## Matching a wanted density within a set of crystals of space group R-3 that contain oxygen

Among 10 crystals of space group R-3 that contain oxygen, a crystal with a density of 6.2 g/cm³, within 0.1 g/cm³, is sought. The candidates are calculated individually with optB88-vdW in SIESTA. The candidates and their mean atomic mass, which is already known, are given below.

```
candidate  mean atomic mass (u)
AgBiO3                     73.0
LiNbO3                     29.6
La2ScAlO6                  44.6
MgGeO3                     29.0
TiZnO3                     32.2
ZnSiO3                     28.3
CdTiO3                     41.7
NaBiO3                     56.0
Ba2LaRuO6                  61.1
Li2MoGeO6                  27.8
```

The selection is guided by a trend seen in earlier results for crystals of space group R-3 that contain oxygen: those with a higher mean atomic mass tend to have a higher density.

Calculation begins with Li2MoGeO6, which gives 4.7 g/cm³. The result is too low, so a crystal with a higher mean atomic mass is taken next: La2ScAlO6, with a mean atomic mass of 44.6 u. It gives 6.0 g/cm³. Being too low, the last result points to a higher mean atomic mass. NaBiO3, with 56.0 u, is calculated next and gives 6.1 g/cm³. This crystal therefore meets the requirement, and the search concludes after three runs.